The question was at which biaxial strain in the (001) plane the mean nearest-neighbour distance of KMgF3 (cubic perovskite) reaches 2.1690 Å, within 0.0006 Å. We answered it with PBEsol calculations in GPAW. The possible settings were 0, +0.8, +1.6 and +2.4 %, and runs were restricted to these.

We started at 0 %, which gave 2.1611 Å. Because stretching a crystal usually moves its atoms apart and the last result was too low, the next setting followed directly: +0.8 %. Its run gave 2.1650 Å. From a linear estimate through the last two runs, the target lay at about +1.62 %. We ran the nearest available setting, +1.6 %, and got 2.1692 Å. That result met the target of 2.1690 Å, and no further runs were made.

For reference, all runs are given below in the order in which they were performed.

| strain (%) | mean nearest-neighbour distance (Å) |
|---|---|
| 0 | 2.1611 |
| 0.8 | 2.1650 |
| 1.6 | 2.1692 |